# Finding the biaxial strain in the (0001) plane that gives SrCaF4 (R-3m) the wanted volume per atom

The question is at which biaxial strain in the (0001) plane the volume per atom of SrCaF4 (R-3m) comes to 15.07 Å³, within 0.04 Å³. It is settled by PBEsol calculations run in Quantum ESPRESSO. Runs are possible only at -1.5, 0, +1.5 and +3 %.

At 0 % the result is 14.58 Å³. Next run: +1.5 %, chosen because the value is too low and stretching a crystal usually gives it more volume. It gives 14.81 Å³.

A straight line through the last two runs reaches the target at about +3.2 %. The nearest available setting is +3 %, which gives 15.06 Å³. Target reached within the tolerance after three runs, so no further runs are needed.